At which pressure does the Fermi velocity of NiCuPdSn (F-43m) come to 7.346 ×10⁵ m/s, within 0.020 ×10⁵ m/s? Calculations with PBEsol, carried out in VASP, are used to answer this. The settings for which runs can be made are limited to 0, 2.5, 5 and 7.5 GPa. Values between or beyond these cannot be calculated.

The search begins at 0 GPa, where the result is 7.123 ×10⁵ m/s.

The first run, at the extreme setting, gave a value that was too low, which leaves only one direction open. The run at 5 GPa comes next and yields 7.353 ×10⁵ m/s.

The target is thus met within the tolerance, and the search concludes after two runs.